Find the biaxial strain in the (0001) plane at which SiO2 (P3_221) has a density of 2.78 g/cm³, within 0.01 g/cm³. The runs use PBE in SIESTA 5.4.2. We may compute the crystal at -4.5, -3, -1.5 and 0 % and at no other setting.

At 0 %, the first run gives 2.65 g/cm³.

The value is too low. We know that stretching a crystal usually lowers its density, so -3 % is the setting to try, and it yields 2.78 g/cm³.

This is within the tolerance, and the search stops here, after two runs.